**A target band gap among crystals that contain magnesium**

Here the search runs over 11 crystals that contain magnesium. The aim is a band gap of 6.820 eV, within 0.100 eV, and each candidate is calculated separately with PBE+D3 in Quantum ESPRESSO 7.5. The geometry of each crystal comes from an earlier relaxation with PBE, which is a different method from the one used here. The following table lists the known mean atomic mass of every candidate.

```
candidate          mean atomic mass (u)
MgCdTe2 (P-4m2)                   97.98
MgF2 (rutile)                     20.77
MgHg2N2 (P-3m1)                   90.70
MgCu2N2 (P-3m1)                   35.88
MgZn2N2 (P-3m1)                   36.62
MgZnO2 (R3m)                      30.42
MgCd2Ag4Sn (R-3m)                 99.91
Mg3ZnO4 (Cmmm)                    25.29
Mg3ZnO4 (P4/mmm)                  25.29
MgZn2O3 (Imm2)                    33.84
MgCd2SnO4 (P4mm)                  53.98
```

In earlier results for crystals that contain magnesium, the crystals whose mean atomic mass is higher mostly have a band gap that is smaller. This trend guides the choice. First we calculate MgZnO2, which gives 1.693 eV. To bring the value up, we move to a lower mean atomic mass and take MgF2, at 20.77 u. The calculation gives 6.874 eV. The result meets the target of 6.820 eV within the tolerance, and this crystal is the one sought.